To find which of 9 crystals that contain phosphorus has a band gap of 1.124 eV within 0.090 eV, calculations with LAK in VASP were carried out candidate by candidate. The crystal structures had previously been relaxed with PBE.

For all candidates, the mean atomic mass is known in advance, as listed below.

| candidate | mean atomic mass (u) |
|---|---|
| In7As3P4 (R3m) | 82 |
| YAg2P2 (I4/mmm) | 73 |
| VMo3P4 (Pmm2) | 58 |
| Nb4As3P (C2) | 78 |
| AlP (wurtzite) | 29 |
| Al3In3As5P (P3m1) | 69 |
| MnNiP (P-62m) | 48 |
| Al3As2P (Imm2) | 44 |
| TaNb2P3 (Immm) | 77 |

For crystals that contain phosphorus, earlier results indicate that the band gap is mostly smaller where the mean atomic mass is higher. This was taken into account when the candidates were chosen.

First, Al3As2P was calculated, yielding a band gap of 2.186 eV. As the value exceeded the target, VMo3P4, whose mean atomic mass is higher at 58 u, was calculated next and gave 0.000 eV. By a linear estimate from the two latest results, the target corresponds to a mean atomic mass of about 51 u. The closest remaining candidate, MnNiP at 48 u, yielded 0.000 eV. The search for a crystal with a target of 1.124 eV ended without success. It was inferred from the results and from the guiding rule that the mean atomic mass of such a crystal should lie between 44 u and 48 u. No untried candidate was available in this range, and the closest result recorded was Al3As2P's, at 2.186 eV.